# Finding the share of Tc replaced by Ni that gives Tc (fcc) a chosen lattice parameter a

For Tc (fcc), we look for the share of Tc replaced by Ni at which the lattice parameter a comes to 3.768 Å, within 0.020 Å. Each run is a calculation with MACE-MPA-0 in MACE. Calculations are available only at the following settings: 0, 25, 75 and 100 %.

We start at 0 % and obtain 3.888 Å. Since the first run already sat at one end of the range of settings and its value was too high, the remaining candidates all lie on one side of it. Of these, 75 % comes next, and it gives 3.630 Å. From a straight line through the two most recent results, the target lies at about 35 %. So the next run is at 25 %, the nearest available setting. It gives 3.780 Å. The search therefore ends after three runs, since the result is within the tolerance.